Using PBE in GPAW 26.7.0, we calculate the work function of 15 films that contain silicon one by one until one comes within 0.040 eV of 4.662 eV. The table below lists the mean nearest-neighbour distance for each candidate, as found in earlier calculations.

```
candidate        crystal structure    film  mean nearest-neighbour distance (Å)
NbReSi4(100)                  C2/m  11.9 Å                                 2.53
W2MoSi6(110)                  C2/m   8.5 Å                                 2.53
Co2NiSi6(11-20)              P-3m1   3.8 Å                                 2.30
ZnSiAsP(11-20)                 R3m   9.7 Å                                 2.33
HfSi(010)                     Pnma   5.7 Å                                 2.54
TiRuSi(001)                   Pnma   3.6 Å                                 2.43
Co2SiGe(100)                  P2_1  18.1 Å                                 2.34
TaSi2(0001)                 P6_422  11.0 Å                                 2.60
PdWSi(001)                    Pnma   3.7 Å                                 2.43
NiSi2(111)                fluorite  12.6 Å                                 2.34
TiTaSi2Ge2(100)                 C2   8.6 Å                                 2.61
TiTaSiGe(010)                   Cm   5.4 Å                                 2.52
SiGe2C(11-20)                 P3m1   5.4 Å                                 2.08
TiCoSi(100)                   Pnma   6.1 Å                                 2.31
MoSiC2(11-20)               P6_3mc   6.2 Å                                 1.89
```

The choice is guided by a trend seen in earlier results for films that contain silicon: the ones with a larger mean nearest-neighbour distance mostly have a smaller work function. The first candidate, TiRuSi(001), gives 3.908 eV. To bring the value up, we choose a crystal with a smaller mean nearest-neighbour distance, namely SiGe2C(11-20) (2.08 Å). The result is 4.966 eV. That is too high. The next candidate, Co2NiSi6(11-20), has a larger mean nearest-neighbour distance (2.30 Å) and gives 4.686 eV. The result falls inside the tolerance, so this crystal is the one we were after.